Target: an in-plane stress of -6.1 GPa for MgTiBi2O6 (R-3), within 1.0 GPa. The biaxial strain in the (0001) plane is varied, and each run is calculated with PBEsol in VASP. Only the settings -3, -1.5, +1.5 and +3 % are accessible to the calculations.

Starting at +3 %, the result is 7.2 GPa. Because more stretching needs more tensile stress, a value that is too high points to the next setting, +1.5 %. It gives 3.9 GPa. Fitting a straight line to the last two runs puts the target near -3.0 %. At -3 %, the nearest available setting, the result is -9.2 GPa. A straight line through the two latest results meets the target near -1.9 %, so -1.5 % is run next. It gives -4.3 GPa. None of the available settings meets the target. The results for -3 % and -1.5 %, which are neighbours, enclose -6.1 GPa but both lie outside the tolerance. Of the two, -1.5 % is closer, with -4.3 GPa. Linear interpolation gives an estimate of about -2.1 %.

All runs so far, in chronological order:

<table>
<tr><th>strain (%)</th><th>in-plane stress (GPa)</th></tr>
<tr><td>3</td><td>7.2</td></tr>
<tr><td>1.5</td><td>3.9</td></tr>
<tr><td>-3</td><td>-9.2</td></tr>
<tr><td>-1.5</td><td>-4.3</td></tr>
</table>